For TiSe2 (single layer), the biaxial strain in its plane is sought at which the mean nearest-neighbour distance equals 2.4926 Å, with a tolerance of 0.0030 Å. The values are obtained from calculations with GFN1-xTB in tblite. Only the settings -3, -1.5, 0, +1.5 and +3 % are accessible to calculation.

At 0 %, the first run produces a value of 2.4749 Å. The result so far is too low. The relation that stretching a crystal usually moves its atoms apart determines the side on which the search continues, and the calculation at +1.5 % yields 2.4877 Å. Although the previous step moved toward the target, it fell short. The search continues further at +3 %, which yields 2.5003 Å. Although the results for the adjacent settings +1.5 % and +3 % enclose the target of 2.4926 Å, both lie outside the tolerance. Of the two, +1.5 % gives the closer value, 2.4877 Å. On a linear interpolation the target would be reached at about +2.1 %.